This section determines the biaxial strain in its plane for which AlN (single layer) has a minimum direct gap of 3.50 eV, with a tolerance of 0.01 eV. The calculations were done with VASP at the rev-vdW-DF2 level. Settings other than -1.6, -0.8, 0, +0.8 and +1.6 % cannot be run.

Run 1 at +0.8 % gives 3.44 eV. As the value is too low and one run gives no direction, a second calculation is performed at 0 %, with the result 3.47 eV. The linear estimate is −0.80 %. The next run is therefore at −0.8 %, and it gives 3.50 eV. The deviation from the target is within the tolerance, which ends the search.